Which of 9 crystals that contain indium has a formation energy of −0.3080 eV/atom, within 0.0400 eV/atom? To find out, the formation energy is calculated with PBEsol in VASP 6.6.1, one candidate at a time.

The mean atomic masses of all candidates are known from the start:

| candidate | structure | mean atomic mass (u) |
|---|---|---|
| In4Ag4Se7S | R3m | 92.2 |
| YScGaInN4 | R-3m | 46.8 |
| In3Sb2N | P3m1 | 100.3 |
| AlInSe3 | R32 | 75.7 |
| LiInTl2Cl6 | P4/mmm | 74.3 |
| Al2GaIn3N6 | P31m | 46.0 |
| InPd2Ge | C222 | 100.1 |
| In4Te2SeS | Cm | 103.2 |
| In5B2N7 | R3m | 49.6 |

Earlier results for crystals that contain indium show that those with a higher mean atomic mass mostly have a higher formation energy. This guides the choice of the next candidate.

First up is AlInSe3, which gives −0.6226 eV/atom.

The result lies below the target. We move to a crystal with a higher mean atomic mass, In4Ag4Se7S (92.2 u), and get −0.3287 eV/atom.

That is close enough to the target to end the search, after two runs, with this crystal.